Which biaxial strain in the (001) plane brings the volume per atom of GaAlSb2 (P-4m2) to a set value

We look for the biaxial strain in the (001) plane that brings the volume per atom of GaAlSb2 (P-4m2) to 28.5 Å³, allowing a deviation of 0.1 Å³. The runs are PET-OMAD-S calculations carried out in UPET. Calculations are available only at -1.2, 0, +1.2 and +2.4 %, so the answer has to be chosen from among these settings.

We begin at 0 % and obtain 28.8 Å³. The result up to now is too high. It is known that stretching a crystal usually gives it more volume, so the setting should be changed in that sense, and we therefore try -1.2 %, obtaining 28.5 Å³. This meets the target of 28.5 Å³ within the tolerance, which ends the search.